**Picking one of the crystals of three elements by its Debye temperature**

Out of 15 crystals of three elements, we wanted the one whose Debye temperature is 196.6 K, give or take 20.0 K. Each candidate was calculated in turn with PBEsol, using the unnamed plane-wave code. Previous calculations provide the volume per atom of all candidates, as follows:

```
candidate  structure  volume per atom (Å³)
Ta3NbC4         Cmmm                10.960
ZrAu7Pt         Imm2                17.182
CrReO4         P-43m                13.429
YSc4N5          Immm                11.799
Ti3Ni2Mo      P4/mmm                13.862
Ni3Sn2Te2       R-3m                18.618
Zr3VC4          Cmmm                11.706
InAlSb2          R3m                31.779
ScIn3N4          R3m                15.135
NaAuO           Cmme                18.448
Mg3ZnAg2    P6_3/mmc                18.616
AgPtBi2        P-3m1                23.845
LaPtSb         P-6m2                24.677
Sr3TeO6          R-3                14.859
Fe6Ge2B        P-62m                10.980
```

A helpful pattern from earlier work on crystals of three elements is that those with a larger volume per atom mostly have a lower Debye temperature. We can use that to decide which candidate to try.

1. For the first run I took Zr3VC4, and the result is 749.5 K.
2. The value is too high. Going to a larger volume per atom leads to LaPtSb at 24.677 Å³, which gives 203.9 K.

This crystal is the answer, since its result is within the tolerance of the target.